## Searching among crystals that contain copper for a chosen formation energy

In this example we have 10 crystals that contain copper and want to find one whose formation energy is -0.920 eV/atom, within 0.030 eV/atom. The formation energy is calculated for one candidate at a time, using PBEsol in the unnamed plane-wave code. The table below lists the mean nearest-neighbour distance of all candidates, taken from calculations done earlier.

```
candidate,mean nearest-neighbour distance (Å)
GaCdCuS3 (Cm),2.303
CuGe2As3 (Cc),2.363
Ga2CuIr (P4/mmm),2.582
Al3Cu (Cu3Au type),2.751
AlCuSe2 (I-42d),2.395
ZnCu3O4 (Pmmm),2.077
CuAg2Sn (Pm),2.798
Ti2AlCu (P3m1),2.654
ZnCuO2 (P3m1),1.941
TiZnCu2Se2S2 (Fmm2),2.300
```

A helpful pattern comes from earlier results for crystals that contain copper: when the mean nearest-neighbour distance is larger, the formation energy is mostly higher too. We use this to decide where to look. To get started, we calculate CuAg2Sn and obtain 0.015 eV/atom. To bring the value down toward the target, we pick a crystal with a smaller mean nearest-neighbour distance, namely ZnCu3O4 with 2.077 Å. It yields -0.657 eV/atom. The result is too high. Following our rule, we turn to ZnCuO2, which has a smaller mean nearest-neighbour distance of 1.941 Å, and obtain -0.921 eV/atom. So this is the crystal we were looking for, with a result close enough to -0.920 eV/atom. The search took three runs.